## A search through crystals that contain zinc for a given band gap

Calculations with WC in FLEUR MaX-R8.1, one candidate at a time, are used to find which of 13 crystals that contain zinc has a band gap of 0.270 eV, allowing 0.060 eV. These calculations started from structures already relaxed with r2SCAN. For every candidate, the mean atomic mass is known in advance and given in the following table.

| candidate | mean atomic mass (u) |
|---|---|
| NbZn2 (cubic Laves) | 74.6 |
| InGaZnO4 (R3m) | 44.8 |
| MgZn3O4 (R-3m) | 35.6 |
| Zn3Ag3Ge2 (Pmm2) | 83.1 |
| ZnAl (Fd-3m) | 46.2 |
| ZnAu (Pmma) | 131.2 |
| Zn3Ag5 (Amm2) | 91.9 |
| TiZnN2 (P3m1) | 35.3 |
| MgZnSe2 (P-4m2) | 61.9 |
| ZnBiAsSe (R3m) | 107.1 |
| ZnCdTe2 (P3m1) | 108.2 |
| SrZn2As2 (P-3m1) | 73.6 |
| Zn3SeS2 (P3m1) | 56.5 |

Earlier results for crystals that contain zinc offer a useful guide: among them, a higher mean atomic mass mostly goes with a smaller band gap. That pattern shapes the choice of which candidate to try.

To start with, Zn3Ag5 is calculated and gives 0.000 eV.

Since the value is below the target, the search moves to a crystal with a lower mean atomic mass, namely Zn3Ag3Ge2 (83.1 u), which gives 0.000 eV.

That is too low, so the next candidate should have a lower mean atomic mass: SrZn2As2, with 73.6 u. It gives 0.240 eV.

That falls inside the tolerance, so this is the crystal the search set out to find.